So for InCuC2O6 (R-3), we're looking for the pressure where the density comes out at 4.88 g/cm³, within 0.01 g/cm³. The runs are PBEsol, done in VASP 6.6.1. We can't pick any setting we like. We can run at 0, 1.5, 3 and 4.5 GPa, and only there.

Start with 3 GPa. It comes out at 4.94 g/cm³. The last value was too high. We know pressure raises the density. That tells us the side to search. 1.5 GPa is next, and it gives 4.88 g/cm³. That is close enough to 4.88 g/cm³. The search is done after two runs.